### Pressure as a control on the volume per atom of Sn2CO2 (I-4m2)

Using PBE in VASP, we look for the pressure that brings the volume per atom of Sn2CO2 (I-4m2) to 14.49 Å³, allowing a tolerance of 0.05 Å³. Calculations are available only at the following settings: 0, 1.5, 3 and 6 GPa.

A first calculation at 0 GPa gives a value of 15.09 Å³. The current value is too high, and the physics offers a clear guide here: pressure lowers the volume per atom. Following this, the search turns to 1.5 GPa, where the value is 14.75 Å³. A linear estimate from the last two results places the target near 2.6 GPa. We therefore run at 3 GPa, the closest available setting, and obtain 14.48 Å³. This meets the target of 14.49 Å³ within the tolerance, which concludes the search after three runs.